Which pressure gives CdPbSeS (R3m) a maximum zone-centre phonon frequency without LO shift of 216 cm⁻¹, within 3 cm⁻¹? Runs with PET-OMat-S in UPET 0.3.1 settle the question. Calculations are available only at the following settings: 0, 1, 2 and 4 GPa.

At 0 GPa, the first run yields 198 cm⁻¹. A value that is too low at an extreme setting leaves one direction open. The search moves to 1 GPa, which gives 204 cm⁻¹.

The last step fell short of the target, so the search continues to 2 GPa, which gives 209 cm⁻¹. The last two runs, joined by a straight line, meet the target at about 3.4 GPa. The run at 4 GPa, the nearest available, gives 222 cm⁻¹. No available setting meets the target of 216 cm⁻¹. The results for the neighbouring settings 2 GPa and 4 GPa bracket it, but neither lies within the tolerance. The closest is 4 GPa, with 222 cm⁻¹. A straight line between the two results reaches the target at about 3.1 GPa.